Finding, among crystals that contain boron, a crystal that meets a required formation energy

We seek, among 11 crystals that contain boron, a crystal with a formation energy of 0.29 eV/atom to within 0.03 eV/atom. Each candidate is calculated in turn with PBEsol, using the unnamed plane-wave code. For each of the candidates, the volume per atom has been determined in previous calculations. The values are as follows.

```json
[
  {"candidate": "Ni4B3 (C2/c)", "volume per atom (Å³)": 8.3},
  {"candidate": "Sc3B5As7P (Pm)", "volume per atom (Å³)": 16.3},
  {"candidate": "GaBSb2 (P3m1)", "volume per atom (Å³)": 22.7},
  {"candidate": "In5BP6 (Cm)", "volume per atom (Å³)": 22.4},
  {"candidate": "W2SiB (P-6m2)", "volume per atom (Å³)": 12.9},
  {"candidate": "AlGa2BAs2N2 (Pm)", "volume per atom (Å³)": 14.5},
  {"candidate": "GaB3As4 (P3m1)", "volume per atom (Å³)": 15.5},
  {"candidate": "HfCoB2 (I-4m2)", "volume per atom (Å³)": 10.2},
  {"candidate": "MnFe2NiB2 (Fmm2)", "volume per atom (Å³)": 8.7},
  {"candidate": "ScB2N3 (P3m1)", "volume per atom (Å³)": 8.2},
  {"candidate": "BBiAsP (R3m)", "volume per atom (Å³)": 20.9}
]
```

Previous calculations on crystals that contain boron indicate that the formation energy is mostly higher where the volume per atom is larger. This relation, limited to crystals that contain boron, is used to choose the next candidate.

1. A first calculation, for GaB3As4, gives 0.06 eV/atom.
2. As the last result is too low, we move to BBiAsP, whose volume per atom is larger at 20.9 Å³, and obtain 0.32 eV/atom.

This is the crystal that was sought, and the search ends here.